We want the strain along [111] under uniaxial stress at which the mean nearest-neighbour distance of LaFe4P12 (Im-3) reaches 2.264 Å, within 0.001 Å, and we find it with PET-OMAD-S calculations in UPET 0.3.1. The runs are limited to -2.4, -1.6, -0.8 and 0 %, and nothing in between.

At 0 %, our first calculation gives 2.270 Å.

Right now we are too high. Here the physics helps: stretching a crystal usually moves its atoms apart. That points us to -0.8 %, which gives 2.264 Å. We now hit 2.264 Å within the tolerance, which finishes the search after two runs.